Our task is to find the biaxial strain in the (0001) plane that brings the density of GaInSb2 (P3m1) to 5.758 g/cm³, within 0.010 g/cm³. Each trial is a calculation with PBEsol, run in GPAW 26.7.0. The choice is restricted. Runs are possible at -1, 0, +1 and +2 %, and not at values in between.

At 0 %, the starting point, the value comes out as 5.667 g/cm³. Here the result is too low. Since stretching a crystal usually lowers its density, we can tell where to look rather than guess. The next run uses -1 %, and it yields 5.753 g/cm³. This is within the tolerance of the target, so the search ends after two runs.